The question addressed was which of 9 films with (10-10) faces attains a surface energy of 1.3 J/m², within 0.1 J/m². The surface energy was calculated successively for single candidates, using PBE with the unnamed plane-wave code. The table below gives the mean nearest-neighbour distance of each candidate, as obtained in earlier calculations.

| candidate | crystal structure | film | mean nearest-neighbour distance (Å) |
|---|---|---|---|
| TlBiTe2(10-10) | R-3m | 7.9 Å | 3.0369 |
| InSn(10-10) | NiAs type | 12.0 Å | 3.0643 |
| La2Sn(10-10) | P6_3/mmc | 19.7 Å | 3.1847 |
| Pd(10-10) | hcp | 4.8 Å | 2.7032 |
| Nb2AlC(10-10) | P6_3/mmc | 8.1 Å | 2.2972 |
| MgAlAu2(10-10) | P6_3/mmc | 11.5 Å | 2.6565 |
| FePt(10-10) | R-3m | 4.7 Å | 2.5193 |
| CoRh(10-10) | R-3m | 3.8 Å | 2.4705 |
| HfOs2(10-10) | P6_3/mmc | 13.5 Å | 2.6600 |

The selection is guided by earlier results for films with (10-10) faces, in which a larger mean nearest-neighbour distance mostly went with a lower surface energy.

The search was started with Nb2AlC(10-10). Its surface energy was found to be 2.8 J/m². Since the last result was too high, a candidate with a larger mean nearest-neighbour distance was taken. For Pd(10-10) (2.7032 Å), 1.3 J/m² was obtained. This crystal is therefore the one that was sought, and the search is ended.